# Screening crystals of space group I4/m for a chosen band gap

Which of 10 crystals of space group I4/m has a band gap of 2.30 eV, within 0.10 eV? The band gap is computed one candidate at a time with r2SCAN in GPAW 26.7.0. The structures were relaxed with PBEsol beforehand. Each candidate's mean atomic mass is known in advance:

| candidate | mean atomic mass (u) |
|---|---|
| Sr2ZnTeO6 | 46 |
| Ba4Sr | 127 |
| TiAu4 | 167 |
| Sr2ZrTiO6 | 41 |
| Ba2WPbO6 | 76 |
| PbTiO3 | 61 |
| Sr2TiSnO6 | 44 |
| Sr2CuTeO6 | 46 |
| LuAu4 | 193 |
| Ba2CaWO6 | 59 |

Earlier results for crystals of space group I4/m show that a higher mean atomic mass mostly goes with a smaller band gap, which guides the choice here.

First candidate Sr2ZrTiO6, result 3.20 eV.

Since the value is too high, the next candidate is PbTiO3, whose mean atomic mass is higher (61 u). Result: 2.55 eV.

By a linear estimate the target needs a mean atomic mass of about 69 u. I ran Ba2WPbO6 (76 u), the nearest remaining, and got 2.24 eV.

This crystal fits, so the search stops.